### Finding the pressure that gives BeSe (zinc blende) the wanted volume per atom

Using MACE-MPA-0+D3(BJ) in MACE, we look for the pressure at which BeSe (zinc blende) reaches a volume per atom of 16.7 Å³, allowing 0.2 Å³ either way. The available settings are 0, 5, 10 and 20 GPa, and no others can be run.

Our first run is at 5 GPa, with a result of 16.3 Å³. The value so far is too low. Since pressure lowers the volume per atom, the next setting to try is 0 GPa, and it gives 17.2 Å³. So the target of 16.7 Å³ is bracketed by two neighbouring settings, 0 GPa and 5 GPa, without either being close enough. The closest result is 16.3 Å³, for 5 GPa. A linear estimate between the two puts the crossing at about 2.8 GPa.